The task is to find, among 11 crystals of space group P-6m2 that contain carbon, a crystal whose longitudinal speed of sound is 6.234 km/s to within 0.100 km/s. I run PBEsol calculations in the unnamed plane-wave code for one candidate after another.

The mean atomic mass of each candidate is already known and is listed below.

| candidate | mean atomic mass (u) |
|---|---|
| TaNbRuC | 97 |
| TaW2CN2 | 98 |
| W2SiC | 102 |
| TiRuWC | 86 |
| V2CN | 32 |
| TiNbAlC | 45 |
| Nb2MoCN2 | 54 |
| NbAlMoC | 57 |
| HfRuWC | 119 |
| Nb2SiC | 56 |
| CrMo3C2N2 | 49 |

Earlier results on crystals of space group P-6m2 that contain carbon link a higher mean atomic mass to a lower longitudinal speed of sound in most cases, and I rely on that when picking candidates.

The first candidate is TaW2CN2. Its longitudinal speed of sound comes out as 6.793 km/s. To bring the value down, I go to a crystal with a higher mean atomic mass: HfRuWC (119 u). It gives 5.411 km/s. If I draw a straight line through the last two results, the target falls at a mean atomic mass of about 106 u. The closest remaining candidate is W2SiC, at 102 u, and it yields 6.281 km/s. This candidate is the one I wanted, found after three runs.